At what biaxial strain in the (001) plane does the density of VCoNiSi6 (I4mm) come to 4.45 g/cm³, within a tolerance of 0.01 g/cm³? Calculations with MACE-MPA-0 in MACE are used to find out. Calculations for this entry are available only at 0, +1, +2 and +3 %.

A first calculation at +2 % returns 4.42 g/cm³.

The value so far is too low, and since stretching a crystal usually lowers its density, the next setting to try is +1 %, which gives 4.45 g/cm³.

The result lies within the allowed deviation from the target, so the search ends after two runs.